### Picking one of the crystals of three elements by its density

The task is to find, among 13 crystals of three elements, a crystal whose density is 5.7 g/cm³ within 0.2 g/cm³. The calculations use PBE+D3(BJ) in VASP. They are done one candidate at a time. The candidates and their known mean atomic mass:

| candidate | structure | mean atomic mass (u) |
|---|---|---|
| BiSbS3 | P2_1/m | 85 |
| Sn3Te2Se4 | P-3m1 | 103 |
| SiGeN2 | R3m | 32 |
| CdSe3N | C2/m | 73 |
| Zn2AsI | P3m1 | 83 |
| VPt2Te6 | C2/m | 134 |
| PtSnSe4 | P2/m | 105 |
| AlPS4 | I222 | 31 |
| Mg2SeS | R3m | 40 |
| CdPtCl6 | R-3m | 65 |
| V2SeS3 | P3m1 | 46 |
| LiHO | P4/nmm | 8 |
| LiCuF2 | P4/mmm | 27 |

For crystals of three elements, mean atomic mass and density tend to rise together. A higher mean atomic mass mostly means a higher density. This trend steers the search.

We start with V2SeS3. The result is 4.5 g/cm³. The result is too low. CdPtCl6 has a higher mean atomic mass, namely 65 u. It comes out at 3.7 g/cm³. This goes against the rule of thumb: CdPtCl6 lies further from the target. The mean atomic mass alone does not decide the outcome. We go on. We are below the target. We pick a crystal with a higher mean atomic mass. That is Sn3Te2Se4, with 103 u, and it gives 6.3 g/cm³. The linear estimate from the last two results is a mean atomic mass of about 94 u. Among the remaining candidates, BiSbS3 is nearest, with 85 u. The result is 5.7 g/cm³. This is the crystal we wanted. No further candidates are needed.